Calculations with PET-OMat-S in UPET are used to determine the biaxial strain in the (001) plane at which Fe2Co2N (P4/mmm) reaches a density of 7.876 g/cm³, allowing a deviation of 0.020 g/cm³. Calculations are available only at -3.6, -2.4, -1.2 and 0 %, so the answer can be given only in terms of these settings.

At 0 %, the initial run produces 7.646 g/cm³. It is established that stretching a crystal usually lowers its density. As the value found up to this point is too low, the search continued at -2.4 %, where the calculation gave 7.888 g/cm³. This falls within the tolerance around the target of 7.876 g/cm³, so the search closes after two runs.